We search for the biaxial strain in the (001) plane that gives LaPd2Si2 (I4/mmm) a density of 7.311 g/cm³ within 0.008 g/cm³. The density is calculated with PBE in SIESTA 5.4.2. Only the settings -0.75, 0, +0.75 and +1.5 % are available for calculation.

Starting at 0 %, the result is 7.260 g/cm³. The search has so far given a value that is too low. We used the fact that stretching a crystal usually lowers its density to choose the next setting. That setting is -0.75 %. The result is 7.314 g/cm³.

This result matches the target of 7.311 g/cm³ within the tolerance. The search ends here, after two runs. Interpolating between the runs, the exact target of 7.311 g/cm³ lies at about -0.708 %.